For SnO2 (rutile), I searched for the biaxial strain in the (110) plane that gives a strain normal to the plane of 0.373 % within 0.080 %, using r2SCAN in the unnamed code. There are no runs outside -2, -1, +1 and +2 %, so intermediate settings cannot be checked.

I began at +1 % and got -0.379 %. Current result: too low. A crystal that is stretched in a plane usually gets thinner across it, so the correction points one way, and -2 % is the next run. It gives 0.796 %. A straight-line estimate through the last two runs gives about -0.9 %. Running the nearest setting, -1 %, yields 0.392 %. That is within the tolerance of the target, so the search stops here after three runs.

Below is the complete record of runs, in chronological order.

```json
[
  {"strain (%)": 1, "normal strain (%)": -0.379},
  {"strain (%)": -2, "normal strain (%)": 0.796},
  {"strain (%)": -1, "normal strain (%)": 0.392}
]
```